The aim here is to find the biaxial strain in the plane normal to [001] that gives CoCl2 (CdI2 type) a minimum direct gap of 1.59 eV, within 0.01 eV. All runs use r2SCAN+rVV10, in the unnamed plane-wave code. The calculations cover only the settings -4.03, -2.45, 0, +0.99, +2.32 and +4.43 %.

The first run, at 0 %, gives 1.57 eV. The value is too low. The direction is not yet known. A second run at +2.32 % gives 1.63 eV. A straight line through the last two points crosses the target at about +0.77 %. The run at +0.99 %, the nearest setting, gives 1.59 eV. The result is close enough to the target. The search took three runs.